At which biaxial strain in the (001) plane does the minimum direct gap of Na4SeS (P4/mmm) reach 3.967 eV, within 0.009 eV? Calculations with G0W0@PBE in VASP answer this. Before these calculations were made, the structures were relaxed with PBEsol, a different method. Only a discrete set of settings can be examined here, namely -2, -1, 0, +1 and +2 %.

We begin at -1 % and obtain 3.944 eV.

Since the value is too low and a single run gives no direction, a further run follows at +1 %. It gives 3.857 eV.

The last step went the wrong way, so the next run is made on the other side, at -2 %. It gives 3.971 eV.

With this result inside the tolerance, the search is complete. It took three runs.

For completeness, interpolation between the runs gives about -1.85 % for exactly 3.967 eV.